Search of point defects in crystals that contain oxygen for a set value of maximum gap near the Fermi level

A maximum gap near the Fermi level of 1.97 eV, to within 0.06 eV, is sought among 9 point defects in crystals that contain oxygen. Each candidate in turn is calculated with PBEsol in GPAW 26.7.0.

The table below gives the change in volume per atom of each candidate, taken from earlier calculations.

| candidate | crystal structure | defect | change in volume (%) |
|---|---|---|---|
| Mg2ZnCdO4 | P3m1 | 25% Cl | 19.2 |
| K2TaSbO6 | P4/mmm | 16.7% N | 2.3 |
| ZnO | zinc blende | 25% H | -1.5 |
| BaSnO3 | I4/mcm | Cl-doped, cell of 30 atoms | 5.8 |
| GeSnO4 | Cmmm | Hf-doped, cell of 24 atoms | 3.8 |
| GeO2 | P3_221 | 16.7% N | -0.3 |
| HfSnO4 | Cmmm | N-doped, cell of 24 atoms | 1.1 |
| TiSi2O6 | C222 | Sn-doped, cell of 36 atoms | 0.6 |
| NaNO3 | R-3c | 16.7% Cl | 26.9 |

Earlier results for point defects in crystals that contain oxygen show that those with a larger change in volume per atom mostly have a smaller maximum gap near the Fermi level. This trend, which holds for point defects in crystals that contain oxygen, guides the choice of candidates. Beginning with Mg2ZnCdO4 with 25% Cl, the result is 0.28 eV. The value is too low. A crystal with a smaller change in volume per atom is taken next, Hf-doped GeSnO4 (3.8 %), and gives 1.31 eV. The result is below the target, which points to a crystal with a smaller change in volume per atom. ZnO with 25% H, whose change in volume per atom is -1.5 %, gives 2.01 eV. This is the crystal sought, as its value is close enough to 1.97 eV.